We want to find, among 10 crystals of space group P-62m, one with a longitudinal speed of sound of 5.5 km/s, give or take 0.1 km/s. Candidates are calculated one after another with SevenNet-0 in SevenNet 0.13.0. Earlier calculations give the following mean nearest-neighbour distances for the candidates.

| candidate | mean nearest-neighbour distance (Å) |
|---|---|
| LiHf5 | 2.98 |
| LaFeGe | 2.73 |
| FeCo2MoP2 | 2.24 |
| HfFePb | 2.75 |
| Lu3Sc5Te | 3.11 |
| V10Si3Sn3 | 2.47 |
| ThNa2F6 | 2.30 |
| LiCuSi | 2.46 |
| ThRb2F6 | 2.47 |
| TaNb5C6 | 2.24 |

The choice is guided by earlier results for crystals of space group P-62m, in which candidates with a larger mean nearest-neighbour distance mostly have a lower longitudinal speed of sound. A first calculation, for Lu3Sc5Te, yields a longitudinal speed of sound of 3.5 km/s. Too low, then, so we look for a smaller mean nearest-neighbour distance and pick LaFeGe (2.73 Å). The result is 3.3 km/s. With LaFeGe, the result moves further from the target rather than closer, so the mean nearest-neighbour distance alone cannot guide the search. We keep going. Since the value is too low, a crystal with a smaller mean nearest-neighbour distance comes next. That is FeCo2MoP2, at 2.24 Å, and it yields 5.5 km/s. This is the crystal in question, found after three runs.